A search over the biaxial strain in its plane for a target minimum direct gap in ScGe2SbSe5 (single layer)

The aim is a minimum direct gap of 0.67 eV for ScGe2SbSe5 (single layer), within 0.01 eV, by changing the biaxial strain in its plane. Each setting was calculated with PBEsol, using VASP 6.6.1. Keep in mind that we can only run the calculations at -3, -1.5, 0, +1.5 and +3 %, so the answer has to be one of those settings.

At 0 %, the starting point, the result is 0.70 eV.

This is above the target. With only one point it is not clear in which direction to move, so I tried +1.5 % next, which gives 0.67 eV.

This is close enough to the target of 0.67 eV, and the search ends after two runs.